The aim is to identify the pressure for which TiGe2O6 (C222) exhibits a lattice parameter b of 9.8267 Å within 0.0200 Å. The calculations employ PET-OMat-S as implemented in UPET. The set of settings at which runs were possible comprises 0, 2.5, 5 and 7.5 GPa and no others.

The search starts at 5 GPa and returns 9.6187 Å. The current value is too low. As pressure usually shortens the lattice parameters, the appropriate next setting is 0 GPa, for which the calculation returned 9.8365 Å. With this result inside the tolerance, the search is complete after two runs in total. From the interpolated results, exactly 9.8267 Å corresponds to a setting of about 0.22 GPa.